Among 15 crystals that contain arsenic, the question is which has a maximum zone-centre phonon frequency without LO shift of 341.32 cm⁻¹, within 5.00 cm⁻¹. To answer it, candidates are calculated in turn with GFN1-xTB in tblite. For each candidate, the mean nearest-neighbour distance is already known from previous calculations:

| candidate | structure | mean nearest-neighbour distance (Å) |
|---|---|---|
| In7As5P2 | R3m | 2.6064 |
| AlGaInAs3 | Cm | 2.4281 |
| In7As2P3N2 | Cm | 2.4277 |
| In4AsP3 | P-4m2 | 2.5888 |
| Al7AsP6 | R3m | 2.3992 |
| Al3Ga3AsP5 | P1 | 2.4028 |
| Ga4SbAs2P | Pmm2 | 2.4866 |
| In6AsP5 | Pmm2 | 2.5859 |
| B4SbAsP2 | Pmm2 | 2.0250 |
| Al4As3P | Amm2 | 2.3899 |
| In4As2PN | I-4 | 2.3863 |
| Ga2In5As6P | R3m | 2.5457 |
| In5SbAs3P | R3m | 2.6336 |
| Ga4SbAsP2 | Pmm2 | 2.4792 |
| Al2Ga3As2P3 | R3m | 2.4218 |

Within crystals that contain arsenic, the maximum zone-centre phonon frequency without LO shift has mostly been lower where the mean nearest-neighbour distance is larger, according to earlier results. This rule, limited to crystals that contain arsenic, steers the choice of candidates. The first candidate is Al2Ga3As2P3, with a maximum zone-centre phonon frequency without LO shift of 417.72 cm⁻¹. Because this is too high, we try Ga2In5As6P, which has a larger mean nearest-neighbour distance (2.5457 Å), and obtain 348.04 cm⁻¹. A linear estimate from the last two results places the target near a mean nearest-neighbour distance of 2.5576 Å. The closest remaining candidate is In6AsP5, at 2.5859 Å. It gives 348.08 cm⁻¹. This is a step in the wrong direction. For In6AsP5 the mean nearest-neighbour distance did not predict the result well, which shows that other factors matter too. The search goes on. Since the result lies above the target, we turn to a crystal with a larger mean nearest-neighbour distance. This is In4AsP3, at 2.5888 Å, and it gives 348.96 cm⁻¹. The result for In4AsP3 moved away from the target, against the rule of thumb, so the mean nearest-neighbour distance is not all that counts. The search continues. Since the result lies above the target, we turn to a crystal with a larger mean nearest-neighbour distance. This is In7As5P2, at 2.6064 Å, and it gives 340.38 cm⁻¹. This crystal is the one that was looked for, so the search ends here.